This page tracks a search through 9 crystals that contain tantalum for a bulk modulus of 283.32 GPa within 6.00 GPa, with each candidate calculated separately in UPET 0.3.1 at the PET-OMAD-S level.

The table below collects the formation energy for every candidate, taken from earlier calculations.

\begin{tabular}{lr}
\hline
candidate & formation energy (eV/atom) \\
\hline
TaNbC2 (P4/nmm) & -0.66 \\
Ti4TaNbRu6 (Amm2) & -0.59 \\
Hf4Ta2CN5 (P-3m1) & -1.54 \\
HfTiTa2Si8 (Pm) & -0.54 \\
TaNbMo2As8 (P1) & -0.43 \\
HfTaNb4N6 (Amm2) & -1.42 \\
Zr2Ta2CN (P3m1) & -0.92 \\
ScTaIn2As2 (F222) & -0.25 \\
ScTaB4 (Pmmm) & -0.92 \\
\hline
\end{tabular}

For crystals that contain tantalum, earlier results suggest that the formation energy and the bulk modulus mostly move in opposite directions, so those with a higher formation energy tend to have a lower bulk modulus. This guides the choice.

1. For HfTiTa2Si8, the first candidate, the calculation yields 148.06 GPa.
2. Because the result is too low, we choose HfTaNb4N6 next, whose formation energy of -1.42 eV/atom is lower. Its value is 285.82 GPa.

This crystal therefore fulfils the search, which ends after two runs.